At which biaxial strain in the (100) plane does SrCaCu2Se4 (P4/mmm) attain a volume per atom of 23.782 Å³ (tolerance 0.050 Å³)? This is addressed with PBE calculations performed in CP2K. Calculations are available only at the following settings: -2.25, -1.5, -0.75 and 0 %.

Starting at 0 %, the calculation returns 24.453 Å³. The result so far is too high. Given that stretching a crystal usually gives it more volume, -1.5 % is chosen next and yields 23.935 Å³. The linear estimate is -1.94 %. The nearest setting, -2.25 %, is calculated next and gives 23.693 Å³. Neither -2.25 % nor -1.5 %, two neighbouring settings whose results enclose the target of 23.782 Å³, comes within the tolerance. -2.25 % is closest, with 23.693 Å³. By linear interpolation, the target would be reached at about -1.97 %.